The biaxial strain in the (0001) plane at which AlBN2 (R3m) reaches a given volume per atom

The question here is what biaxial strain in the (0001) plane brings the volume per atom of AlBN2 (R3m) to 8.299 Å³, within 0.010 Å³. Runs with PET-MAD-S 1.6 in UPET 0.3.1 are used to find it. Within this data set, results can only be looked up at -1, -0.5, 0, +0.5 and +1 %.

The first setting tried is 0 %, and the result is 8.168 Å³. The current value is too low, and stretching a crystal usually gives it more volume. The search therefore moves to +1 %, which gives 8.305 Å³. Since this falls within the tolerance, the search is complete. If one interpolates between the runs, a value of exactly 8.299 Å³ corresponds to about +0.956 %.